The question was which biaxial strain in the (0001) plane brings the maximum atomic spin moment of VMoSe2S2 (P3m1) to 0.737 μB, give or take 0.005 μB. I answered it with PBE+D3(BJ) runs in GPAW. Keep in mind that the settings are limited to -3, -1.5, 0, +1.5 and +3 %.

First I tried 0 %. The result was 0.714 μB. That is too low. One run doesn't tell which way to go, so I ran a second one at −3 %. It gave 0.639 μB. A linear estimate from the last two runs puts the target near +0.9 %. I used +1.5 %, the closest setting available. The result was 0.728 μB. Right direction, not far enough. I moved on to +3 %, and got 0.740 μB. This lies within the tolerance of the target. The search took four runs. Interpolating between runs, exactly 0.737 μB would be reached at about +2.62 %.